Out of 10 sheets that contain vanadium, we want one whose work function comes to 4.750 eV, with a tolerance of 0.040 eV. The work function is computed with PBEsol in GPAW 26.7.0, one candidate after another. For each candidate, the mean nearest-neighbour distance is known from previous calculations:

| candidate | mean nearest-neighbour distance (Å) |
|---|---|
| TaVSn2S8 | 2.435 |
| TiVSe2S2 | 2.400 |
| VSnSe3S | 2.448 |
| ZrVSe2S2 | 2.451 |
| VWTe4 | 2.671 |
| Hf3VS8 | 2.450 |
| HfVSe2S2 | 2.446 |
| HfVO4 | 1.974 |
| HfTiV2O8 | 1.960 |
| TiVTe4 | 2.700 |

For sheets that contain vanadium, earlier results suggest that the mean nearest-neighbour distance and the work function move in opposite directions: a larger mean nearest-neighbour distance mostly means a smaller work function. The choice of candidate follows this rule.

1. Our first candidate, VWTe4, gives a work function of 4.901 eV.
2. We are above the target. The next crystal, TiVTe4, has a larger mean nearest-neighbour distance (2.700 Å) and gives 4.774 eV.

Its value is close enough to 4.750 eV, which makes it the crystal we wanted. The search took two runs.